### Density of Ru (hcp) as a function of biaxial strain in the (0001) plane

The aim is to establish the biaxial strain in the (0001) plane for which the density of Ru (hcp) lies within 0.030 g/cm³ of 12.057 g/cm³. To this end, runs at several settings were made with PBEsol in Quantum ESPRESSO. It should be understood that results can be obtained solely at 0, +1, +2 and +3 %.

At 0 %, the starting point, the result is 12.586 g/cm³.

The next run uses +2 % and gives 12.238 g/cm³. This setting was chosen because the value so far was too high, and stretching a crystal usually lowers its density.

A linear estimate from the last two results places the target near +3.0 %. The run is therefore made at +3 %, the closest setting available, and yields 12.074 g/cm³.

This result agrees with the target of 12.057 g/cm³ within the tolerance, and the search ends after three runs.

All runs discussed in this entry are summarised in the table below, in chronological order.

| strain (%) | density (g/cm³) |
|---|---|
| 0 | 12.586 |
| 2 | 12.238 |
| 3 | 12.074 |